Screening films that contain lithium for a target density of states near the Fermi level

The goal is a crystal with a density of states near the Fermi level of 1.20 states/eV per atom, within 0.01 states/eV per atom, from a pool of 10 films that contain lithium. Calculations with PBEsol, run in the unnamed code, check the candidates one by one. The following table lists the mean nearest-neighbour distance of the candidates, known from earlier calculations.

```
candidate        crystal structure                     film  mean nearest-neighbour distance (Å)
Li3Zn2Ag5(110)                   –  11 Å, Zn at the surface                                 2.67
LiZn2Ru(100)                     –   7 Å, Li at the surface                                 2.52
LiC6(10-10)                 P6/mmm                    3.7 Å                                 1.46
LiIn2Ru(110)               Heusler                    9.1 Å                                 2.74
Li4Cd2AgAu(110)                  –   9 Å, Au at the surface                                 2.72
LiTiO2(11-20)                 R-3m                    5.8 Å                                 1.93
LiAg(110)                        –  10 Å, Ag at the surface                                 2.57
LiOsO3(11-20)                 R-3c                    7.6 Å                                 1.86
Li4Cd2CuAg(110)                  –   9 Å, Cu at the surface                                 2.63
LiSc(100)                   P4/nmm                    4.8 Å                                 2.95
```

A pattern from earlier results for films that contain lithium helps here: those whose mean nearest-neighbour distance is larger mostly have a density of states near the Fermi level that is higher.

First up is LiAg(110), which gives 0.32 states/eV per atom. The value is below the target, so the next choice is LiSc(100), with a larger mean nearest-neighbour distance of 2.95 Å, and it gives 1.20 states/eV per atom. This is the crystal the search was looking for, found after two runs.